## Searching crystals with the Heusler structure for a wanted elastic constant C12

Among 12 crystals with the Heusler structure, which one has an elastic constant C12 close to 44.3 GPa? We accept anything within 7.0 GPa. Each run is a SevenNet-0 calculation in SevenNet. Here is the volume per atom of each candidate. We know these from earlier calculations.

```
candidate  volume per atom (Å³)
LiGa2Ni                  12.964
MgFeCo2                  12.432
Mg2CdCu                  18.300
Mn2FeIr                  12.968
RuWMo2                   15.546
CoNi2Rh                  11.837
TiTaW2                   16.476
Li2CdGe                  16.793
HfNi2Sb                  15.448
ScZn2Ru                  15.664
Mg2CdAu                  19.289
Mg2CdAg                  19.909
```

Among crystals with the Heusler structure, earlier results link the two properties. A larger volume per atom mostly comes with a lower elastic constant C12. That guides the next choice.

The search begins with LiGa2Ni. Its elastic constant C12 is 82.8 GPa. The result is too high, so the next volume per atom should be larger. HfNi2Sb has 15.448 Å³. It gives 173.0 GPa. The result for HfNi2Sb moved away from the target. That goes against the rule of thumb. So the volume per atom is not all that matters. Since the value is too high, the next crystal should have a larger volume per atom. The choice is Mg2CdAu, at 19.289 Å³, and it yields 63.3 GPa. Above target. We go to Mg2CdAg, with its larger volume per atom of 19.909 Å³, and get 49.7 GPa. That result falls inside the tolerance. The search ends here with this crystal, after four runs.